**Screening of crystals of three elements for a specified bulk modulus**

Which of 11 crystals of three elements has a bulk modulus of 108.85 GPa, within 2.00 GPa? Candidates are calculated one by one, using r2SCAN+rVV10 in VASP.

Previous calculations provide the volume per atom for each candidate, as follows.

```json
[
  {"candidate": "GaIn3As4", "structure": "P-43m", "volume per atom (Å³)": 26.68},
  {"candidate": "Al5BN6", "structure": "P-62m", "volume per atom (Å³)": 11.74},
  {"candidate": "KNiF3", "structure": "cubic perovskite", "volume per atom (Å³)": 12.68},
  {"candidate": "Au4BrN", "structure": "P-43m", "volume per atom (Å³)": 22.43},
  {"candidate": "TiSnSe4", "structure": "P3m1", "volume per atom (Å³)": 24.59},
  {"candidate": "Al3SbAs2", "structure": "I-4m2", "volume per atom (Å³)": 24.80},
  {"candidate": "MgSnTe2", "structure": "P4/mmm", "volume per atom (Å³)": 29.14},
  {"candidate": "MgH2O2", "structure": "P-3m1", "volume per atom (Å³)": 7.73},
  {"candidate": "MoSeS", "structure": "P-3m1", "volume per atom (Å³)": 19.35},
  {"candidate": "KTaO3", "structure": "cubic perovskite", "volume per atom (Å³)": 12.68},
  {"candidate": "Si5Ge2C", "structure": "P-42m", "volume per atom (Å³)": 17.72}
]
```

For crystals of three elements, previous results indicate that the bulk modulus is mostly lower where the volume per atom is larger. The choice of the next candidate follows this trend.

The first calculation, for Al3SbAs2, yields 70.64 GPa. The value falls short of the target. We therefore moved to MoSeS, whose volume per atom is smaller at 19.35 Å³, and obtained 51.28 GPa. MoSeS went the wrong way, against the expected trend. Evidently the volume per atom does not decide the matter alone. Next comes Al5BN6, chosen for its smaller volume per atom of 11.74 Å³ because the last result was too low, and it yields 109.82 GPa. This is the crystal sought, and the search ends after three runs.